Exercise: which of 16 crystals that contain lithium has a density of 2.22 g/cm³, within 0.20 g/cm³? The density is calculated with PET-MAD-S 1.6 in UPET, one candidate at a time.

The mean atomic mass of each candidate is already known. It is listed below.

| candidate | structure | mean atomic mass (u) |
|---|---|---|
| BaSrLi2F6 | P4/mmm | 35.3 |
| LiCl | rock salt | 21.2 |
| LiNbS3 | R3c | 39.2 |
| Li2In2Ag | R3m | 70.3 |
| LiVS3 | R3c | 30.8 |
| Li2WGeS6 | R3 | 46.3 |
| NaLiB2Br8 | Amm2 | 57.6 |
| LiZnPSe4 | I-4 | 59.9 |
| SrLiN | P4_2/mmc | 36.2 |
| LiLa2TaO6 | P2_1/c | 56.2 |
| CsLiMoS4 | F-43m | 52.0 |
| Li6MoO6 | R-3 | 18.0 |
| LiAlPCl | P6_3mc | 25.1 |
| Na5LiBr2Cl4 | C2 | 35.3 |
| LiZn4Bi2P | P4/mmm | 89.7 |
| Li3N | P6_3/mmc | 8.7 |

What do earlier results tell us? For crystals that contain lithium, the density is mostly higher when the mean atomic mass is higher. We pick candidates with this in mind.

For LiZn4Bi2P, the first candidate, we get 5.46 g/cm³. Too high. We move to a lower mean atomic mass and choose Li2WGeS6 (46.3 u). This gives 4.02 g/cm³. The value is above the target. The next candidate should have a lower mean atomic mass. We take LiCl, whose mean atomic mass is 21.2 u. The result is 2.10 g/cm³. This is the crystal sought. We found it after three runs.